At what biaxial strain in the (100) plane does Hf4Se7S (Cm) get a band gap of 0.33 eV, within 0.02 eV? Calculations with rev-vdW-DF2 in CP2K 2026.2 answer that. Before these runs, all structures were relaxed with PBE+D3(BJ). Settings other than -2.4, 0, +1.2 and +2.4 % could not be run, so only those values are covered.

A first run at +1.2 % yields 0.40 eV. Since the value is too high and a single point gives no direction, I tried +2.4 % next, which gives 0.43 eV. From a linear estimate through the last two runs, the target should be near -1.6 %. The closest available setting, -2.4 %, gives 0.00 eV. Since -2.4 % and +1.2 % bracket the target, I tried 0 %, which lies between them, and got 0.33 eV. That is within tolerance of the target, so the search stops here.